The question here is which pressure brings the lattice parameter a of H11C23S2O2F5 (P-1) to 7.8324 Å, within 0.0100 Å. We answer it with rVV10 calculations in the unnamed plane-wave code. Results can be obtained for 0, 0.5, 1, 1.5 and 2 GPa and nothing in between.

We start at 0 GPa and get 8.1438 Å. The value so far is too high. Since pressure usually shortens the lattice parameters, the next setting to try is 0.5 GPa, which gives 8.0396 Å. The last two runs, joined by a straight line, reach the target at roughly 1.49 GPa. So the next run is at 1.5 GPa, the nearest setting available, giving 7.8547 Å. The result moved toward the target without reaching it. A run further on, at 2 GPa, gives 7.8298 Å. With this result inside the tolerance, the search is complete after four runs.